**Searching crystals that contain calcium for a wanted density of states near the Fermi level**

The task is to find which of 14 crystals that contain calcium has a density of states near the Fermi level of 0.205 states/eV per atom, within 0.020 states/eV per atom. For this, the density of states near the Fermi level of one candidate after another is calculated with LDA, using SIESTA. Before these calculations, the crystal structures had been relaxed with r2SCAN.

For all candidates, the mean atomic mass is known in advance. It is given in the table below.

| candidate | mean atomic mass (u) |
|---|---|
| Ca2TiVO6 (P4/mmm) | 27 |
| CaCu5 (P6/mmm) | 60 |
| CaCdPb (P-62m) | 120 |
| CaNiO2 (P4/mmm) | 33 |
| Ca2TaFeO6 (P4/mmm) | 41 |
| CaFeAsF (P4/nmm) | 47 |
| Ca2YPC (P4/mmm) | 42 |
| Sr2CaRuO6 (I4/m) | 41 |
| CaFePF (P4/nmm) | 36 |
| CaCu4As2 (R-3m) | 63 |
| Ca2Ni2O5 (P4/mmm) | 31 |
| CaRhO3 (Cmcm) | 38 |
| CaRuO3 (Cmcm) | 38 |
| SrCaTa2O6 (Imm2) | 59 |

In earlier results for crystals that contain calcium, crystals with a higher mean atomic mass mostly showed a lower density of states near the Fermi level. Candidates are therefore picked with this trend in mind.

The search is started with Ca2Ni2O5. Its density of states near the Fermi level comes out as 0.776 states/eV per atom. A higher mean atomic mass should bring the value down, so CaCdPb is chosen, with 120 u. Its result is 0.222 states/eV per atom. This result lies within the tolerance, and the search among the crystals is stopped here after two runs.